### Screening crystals that contain hafnium by mean nearest-neighbour distance

Goal: among 12 crystals that contain hafnium, one with a mean nearest-neighbour distance of 2.8783 Å, within 0.0400 Å. The mean nearest-neighbour distance is calculated per candidate with PBEsol in VASP 6.6.1. The following table gives the known mean atomic mass for each candidate.

| candidate | structure | mean atomic mass (u) |
|---|---|---|
| HfNbPb2O6 | I4mm | 78 |
| HfSnPbC | P3m1 | 129 |
| BaSrHf2Au4Bi4 | R3m | 184 |
| HfZnGa2N4 | I-42m | 55 |
| Hf2Ti4SiGeO16 | I222 | 38 |
| Hf2NbWO8 | Immm | 63 |
| HfMoN2 | Pmm2 | 76 |
| Hf3TiB8 | P6/mmm | 56 |
| Zr3Hf4TiO4 | Cm | 92 |
| ZrHfO4 | C2 | 56 |
| Hf2AlPt | Pmmm | 145 |
| HfTaO4 | P-4m2 | 71 |

Among crystals that contain hafnium, a higher mean atomic mass has mostly gone with a larger mean nearest-neighbour distance in earlier results. The search uses this to choose candidates.

First we calculate HfNbPb2O6: the mean nearest-neighbour distance is 2.1422 Å. This is too low, so the next candidate has a higher mean atomic mass: BaSrHf2Au4Bi4, with 184 u. It gives 2.8931 Å. The search ends with this crystal, which meets the target after two runs.